The aim is to find the share of Zr replaced by Ti at which the mean nearest-neighbour distance of ZrH2 (I4/mmm) reaches 1.974 Å within 0.008 Å. Each run uses PBEsol in Quantum ESPRESSO 7.5. Only the settings 0, 25, 50, 75 and 100 % are available for calculation.

The first run, at 50 %, gives 1.939 Å. The value lies too low. To find which way to go, the next run is at 0 %, and it gives 2.064 Å. Drawing a straight line through the last two runs gives about 36 %. At 25 %, the nearest available setting, the result is 1.973 Å. This result matches the target of 1.974 Å within the tolerance. The search ends here, after three runs.